## Selecting one of the crystals of space group Pnma by its minimum direct gap

A minimum direct gap of 5.323 eV, within 0.200 eV, is sought among 11 crystals of space group Pnma. Candidates are calculated one after another with r2SCAN in VASP 6.6.1. Before the calculations, all structures were relaxed with PBE.

The table lists the candidates with their known mean atomic mass.

| candidate | mean atomic mass (u) |
|---|---|
| Li2HIO | 32 |
| BiSeI | 138 |
| Na2S | 26 |
| ScAlO3 | 24 |
| BiSI | 123 |
| PbZrO3 | 69 |
| Ca2Sn | 66 |
| SrSnSe3 | 89 |
| KClO3 | 25 |
| KNaSe | 47 |
| MgCuP | 40 |

Earlier results for crystals of space group Pnma show that those with a higher mean atomic mass mostly have a smaller minimum direct gap. This trend guided the choice of candidates.

First, BiSI is tried. It gives a minimum direct gap of 2.233 eV. The result is below the target. So the next candidate has a lower mean atomic mass: Ca2Sn, at 66 u. It gives 0.149 eV. The result for Ca2Sn goes against the rule of thumb. It lies further from the target. Factors other than the mean atomic mass matter as well. The search goes on. Being too low, this result points to a crystal with a lower mean atomic mass. The choice falls on ScAlO3 (24 u), which yields 5.275 eV. This is the crystal that was looked for. No further crystals were checked.